This memo records a search for the strain along [010] under uniaxial stress at which HfTi2SiO8 (Pm) has a minimum direct gap of 3.792 eV, within 0.005 eV, using GLLB-SC in GPAW. Before these calculations, all structures had been relaxed with r2SCAN. The accessible settings are limited to -1.5, 0, +1.5 and +3 %.

The search starts at 0 %, which gives 3.759 eV. Too low. To establish the direction, the next run is at -1.5 %, which gives 3.730 eV. Drawing a straight line through the last two points puts the target near +1.7 %. The run at +1.5 %, the closest available setting, gives 3.789 eV. This satisfies the tolerance, so no further runs are needed. Total: three runs.